The target is a density of 8.95 g/cm³, with a tolerance of 0.20 g/cm³. The candidates are 16 crystals that contain phosphorus. The density comes from MACE-MPA-0 calculations in MACE, one crystal at a time. The table below gives the known mean atomic mass of every candidate.

| candidate | structure | mean atomic mass (u) |
|---|---|---|
| In6BiSb2P3 | Cm | 102.86 |
| LaY3P4 | I4/mmm | 66.19 |
| B3SbP4 | P-4m2 | 34.76 |
| Ti3Cu2P6TeO24 | R3 | 26.89 |
| BaNaCePO6 | F-43m | 42.74 |
| Al2Ga2PN3 | Fmm2 | 33.30 |
| Ga3P2N | Cmc2_1 | 47.52 |
| Ga2InP3 | P3m1 | 57.86 |
| In3As2P | Imm2 | 87.55 |
| ScPb2PS6 | Fm-3m | 68.27 |
| NiP | Cmcm | 44.83 |
| LiPd4Bi2P | P4/mmm | 110.19 |
| GaIn3P4 | Cmmm | 67.26 |
| Al8As7P | Cm | 48.21 |
| ZrHfCuP | P2_1/m | 91.06 |
| ScBAsP | R3m | 40.42 |

Earlier results for crystals that contain phosphorus show that a higher mean atomic mass mostly goes with a higher density. This guides the choice of candidates.

Starting with NiP gives 6.08 g/cm³. Below the target. The search turns to ZrHfCuP, whose mean atomic mass is 91.06 u, a higher value. Its result is 9.08 g/cm³. The search ends with this crystal, after two runs. Its result is within the tolerance.